This entry records a search among 8 crystals of space group I2_12_12_1 that contain selenium for a band gap of 0.977 eV, within 0.040 eV. I run HSE06 in VASP 6.6.1 for one candidate at a time.

I already have the mean atomic mass for all candidates, as follows.

```
candidate  mean atomic mass (u)
LiGaSeS                    46.9
AlAuSeS                    83.7
AlCuSeS                    50.4
InAgTeSe                  107.3
SnSeS                      76.6
CuBSeS                     46.3
AlAgSeS                    61.5
AlAgTeSe                   85.4
```

The choice is guided by earlier results for crystals of space group I2_12_12_1 that contain selenium, where a higher mean atomic mass has mostly come with a smaller band gap.

1. For AlCuSeS, the first candidate, I get 2.664 eV.
2. That is too high, so I take a crystal with a higher mean atomic mass: InAgTeSe, with 107.3 u. It gives 0.977 eV.

This is the crystal I was looking for.